At what strain along [1-100] under uniaxial stress does Ag (hcp) have a volume per atom of 16.72 Å³, within 0.01 Å³? PBEsol runs in the unnamed code are used to find out. The available settings are 0, +1, +2 and +3 %, and nothing in between can be run.

A first calculation at +2 % returns 16.81 Å³.

The value so far is too high. Since stretching a crystal usually gives it more volume, the next setting is 0 %. It gives 16.72 Å³.

That is within the tolerance of the target, so the search ends.